Which of 11 crystals of space group I-42m has a formation energy of -0.4725 eV/atom, within 0.1000 eV/atom? Candidates are calculated one at a time with r2SCAN using VASP. Earlier calculations give the volume per atom for every candidate. They are listed here.

\begin{tabular}{lr}
\hline
candidate & volume per atom (Å³) \\
\hline
In4AsP3 & 26.4 \\
Cu2HgPbS4 & 22.2 \\
Rb2KTaO8 & 16.1 \\
BeAg2SnSe4 & 24.5 \\
LaLuSc2O6 & 12.7 \\
Li2MgGeSe4 & 24.0 \\
Cu3BiO4 & 11.7 \\
TiCoCu2Se4 & 21.6 \\
ScTi2CuO6 & 10.5 \\
HfZnCu2Se4 & 22.9 \\
In4SbAsP2 & 28.6 \\
\hline
\end{tabular}

Among crystals of space group I-42m, a larger volume per atom usually goes with a higher formation energy. The search uses this to pick the next candidate.

1. For TiCoCu2Se4, the first candidate, the formation energy is -0.5859 eV/atom.
2. The value falls short of the target. The search moves to a larger volume per atom. HfZnCu2Se4 has 22.9 Å³ and gives -0.7550 eV/atom.
3. HfZnCu2Se4 did not follow the tendency. Its result is further from the target. The volume per atom is not the whole story, and the search goes on. To raise the value, the next candidate is BeAg2SnSe4, with a larger volume per atom, namely 24.5 Å³. Its result is -0.4143 eV/atom.

The search is complete after three runs. This crystal meets the target.